At what pressure does the lattice parameter b of Sn2SeS3 (Cm) come to 3.679 Å, within 0.004 Å? To answer this, we ran calculations with r2SCAN+D3(BJ) in VASP at a sequence of settings. Our runs are restricted to 0, 1.5, 3 and 6 GPa, which means any answer must come from among these points.

The first run, at 0 GPa, gave 3.702 Å. The value obtained so far was too high, and since pressure usually shortens the lattice parameters, the search moved to 3 GPa, which gave 3.662 Å. Following a straight line through the previous two results, we expected to meet the target at about 1.7 GPa. The closest available setting, 1.5 GPa, gave 3.681 Å. Since this is within the tolerance, the search was complete.

The runs discussed in this report are summarised below, arranged in the order in which they were performed.

| pressure (GPa) | b (Å) |
|---|---|
| 0 | 3.702 |
| 3 | 3.662 |
| 1.5 | 3.681 |